Screening films with (100) faces for a given ionisation energy

Search over 9 films with (100) faces for an ionisation energy of 5.70 eV, within 0.09 eV. Method: optB88-vdW. Program: CP2K. One candidate per run. Structures were relaxed with PBE before these calculations.

Band gap for each candidate, from earlier calculations:

```json
[
  {"candidate": "Na6PbO5(100)", "crystal structure": "I4mm", "film": "7.8 Å", "band gap (eV)": 0.145},
  {"candidate": "SiGe4(100)", "crystal structure": "C2/m", "film": "17.4 Å, H-capped", "band gap (eV)": 0.620},
  {"candidate": "Cd2SnF6(100)", "crystal structure": "I4/mmm", "film": "5.9 Å", "band gap (eV)": 1.739},
  {"candidate": "Cd4PbSe5(100)", "crystal structure": "Imm2", "film": "8.9 Å", "band gap (eV)": 1.222},
  {"candidate": "Sr2MgZnP2F2(100)", "crystal structure": "–", "film": "8 Å, Mg at the surface", "band gap (eV)": 0.719},
  {"candidate": "Pt3Ge2(100)", "crystal structure": "Cmcm", "film": "3.5 Å", "band gap (eV)": 0.207},
  {"candidate": "ZrHfO4(100)", "crystal structure": "I-4m2", "film": "4.0 Å", "band gap (eV)": 4.206},
  {"candidate": "ZnAg2SiSe4(100)", "crystal structure": "I-4", "film": "6.0 Å", "band gap (eV)": 1.543},
  {"candidate": "ZnGeN2(100)", "crystal structure": "Pna2_1", "film": "5.5 Å", "band gap (eV)": 1.456}
]
```

For films with (100) faces, band gap and ionisation energy mostly rise together: a larger band gap, a higher ionisation energy. This guides which candidate comes next.

Run 1 is ZrHfO4(100). Its ionisation energy comes out as 7.36 eV.

Too high. Next is a crystal with a smaller band gap, Cd2SnF6(100) at 1.739 eV. Result: 6.14 eV.

A straight line through the last two results puts the target at a band gap of about 0.849 eV. Of the candidates left, Sr2MgZnP2F2(100) comes nearest, with 0.719 eV. It gives 3.73 eV.

Linear estimate: a band gap of about 1.553 eV. Nearest remaining candidate: ZnAg2SiSe4(100), with 1.543 eV. Result: 5.67 eV.

That matches 5.70 eV. Search done after four runs.